## A target band gap among crystals of space group Pm

Which of 9 crystals of space group Pm has a band gap of 2.38 eV, within 0.10 eV? To answer this, candidates are calculated one after another with LDA in ABINIT 10.8.3. Before these calculations, the structures were relaxed with a different method, PBEsol.

The mean atomic mass is already known for each candidate and is listed in the table below.

| candidate | mean atomic mass (u) |
|---|---|
| GaAl3N4 | 25.84 |
| BaCaTi2O6 | 36.91 |
| TaW3Mo2B2P2 | 100.79 |
| ZnGeO2 | 42.50 |
| Al2GaBiO6 | 42.87 |
| ScAl2InN4 | 33.72 |
| CaHfTiPbO6 | 56.96 |
| Ta2W3MoB2P2 | 109.29 |
| Al2GaInO6 | 33.45 |

The next candidate was chosen using a trend from earlier results for crystals of space group Pm: a higher mean atomic mass mostly goes with a smaller band gap.

The first calculation, for Ta2W3MoB2P2, gives 0.00 eV. The result is below the target, so we choose a crystal with a lower mean atomic mass, namely Al2GaBiO6 (42.87 u). It gives 2.33 eV. The search stopped here, since this crystal gives the required value within the tolerance.